## Which of the crystals of space group P3m1 that contain carbon has the wanted density of states near the Fermi level

Among 13 crystals of space group P3m1 that contain carbon, we look for one with a density of states near the Fermi level of 0.21 states/eV per atom ± 0.01 states/eV per atom. Candidates are calculated one by one with r2SCAN in VASP. The geometries come from a prior relaxation with PBEsol.

The mean atomic mass of each candidate is already known:

\begin{tabular}{lr}
\hline
candidate & mean atomic mass (u) \\
\hline
Ge3C & 57 \\
Si2GeSnC2 & 45 \\
Nb2CN & 53 \\
TiTaWC3 & 75 \\
TaSi2Ge2C & 66 \\
Si2Ge2PbC & 70 \\
Ta3Nb3CN2 & 96 \\
NbSiC2 & 36 \\
Ge2SnPb4C3 & 113 \\
HfCrCN & 64 \\
HfWCN & 97 \\
HfMoCN & 75 \\
Si3Ge2SnC2 & 47 \\
\hline
\end{tabular}

Guide: among crystals of space group P3m1 that contain carbon, earlier results link a higher mean atomic mass with a higher density of states near the Fermi level in most cases.

Starting with HfCrCN, the calculation gives 0.39 states/eV per atom. The value exceeds the target, so the choice moves to a lower mean atomic mass. Si2GeSnC2 (45 u) gives 0.12 states/eV per atom. By a straight line through the last two points, the target lies near a mean atomic mass of 51 u. Nb2CN, with 53 u, comes closest and gives 0.65 states/eV per atom. The last two results give a linear estimate of about 46 u for the mean atomic mass. Among the rest, Si3Ge2SnC2 (47 u) is nearest. It gives 0.21 states/eV per atom. This crystal meets the target 0.21 states/eV per atom, and the search ends.